PBEsol calculations in Quantum ESPRESSO locate the biaxial strain in the (100) plane that gives ZrHf3O8 (P-4m2) a density of 9.213 g/cm³, within 0.020 g/cm³. The setup permits calculations at 0, +1, +2 and +3 % and at no other settings.

A first calculation at 0 % returns 9.543 g/cm³. The current result is too high, and stretching a crystal usually lowers its density. The search therefore tries +2 % next and obtains 9.315 g/cm³. A straight line through the last two runs reaches the target at about +2.9 %. The nearest available setting is +3 %, which gives 9.203 g/cm³. This lies within the tolerance around the target of 9.213 g/cm³, so the search stops after three runs.